## Finding the biaxial strain in the (001) plane that gives TaPt2SnTe8 (P2/m) a chosen density

For TaPt2SnTe8 (P2/m), I searched for the biaxial strain in the (001) plane that gives a density of 8.567 g/cm³ within 0.010 g/cm³, using calculations with r2SCAN+D3(BJ) in VASP. Only -0.75, 0, +0.75 and +1.5 % could be used as settings in my runs.

For a starting point I chose 0 %. This gave 8.493 g/cm³.

Because stretching a crystal usually lowers its density, and my value was too low, I tried −0.75 % next and obtained 8.569 g/cm³.

Since this lies within the tolerance, I took it as the final result and stopped.

If I interpolate between the runs, exactly 8.567 g/cm³ would be reached at about −0.730 %.